For Co (fcc), we look for the share of Co replaced by Cu that gives a density of 8.959 g/cm³ within 0.010 g/cm³. Each run is a calculation with MACE-MPA-0 in MACE 0.3.16. Each run must use one of the following settings: 0, 25, 50, 75 and 100 %.

Starting at 50 %, the value comes out as 8.877 g/cm³.

This lies below the target. A second run at 75 % is needed to establish the direction, and it gives 8.843 g/cm³.

The value has moved the wrong way. Going to the other side, the run at 0 % gives 8.978 g/cm³.

The runs at 0 % and 50 % fall on either side of the target, so we continue at 25 % and obtain 8.927 g/cm³.

The search ends without a setting that meets the tolerance. Between the neighbouring settings 0 % and 25 % the result passes the target of 8.959 g/cm³, yet both results lie outside the tolerance. The best available is 0 %, which gives 8.978 g/cm³, and a straight-line estimate puts the target at about 9 %.

For reference, the following table summarises every run in the sequence in which it was performed.

```
share replaced (%)  density (g/cm³)
50                            8.877
75                            8.843
0                             8.978
25                            8.927
```